The density of ZrHfSiGeO8 (I-4) is to be brought to 6.87 g/cm³, within 0.01 g/cm³, by varying the strain along [001] under uniaxial stress. Each run is a PET-MAD-S 1.6 calculation in UPET. Runs are possible only at the following settings: -2.4, -1.6, -0.8 and 0 %.

The search starts at 0 %, which gives 6.84 g/cm³. So far the value is too low, and stretching a crystal usually lowers its density. Hence the next run uses −1.6 %. Result: 6.90 g/cm³.

A linear estimate from the last two runs gives about −0.80 %. The next run uses the nearest setting, −0.8 %, and gives 6.87 g/cm³. With 6.87 g/cm³, the setting −0.8 % meets the target of 6.87 g/cm³.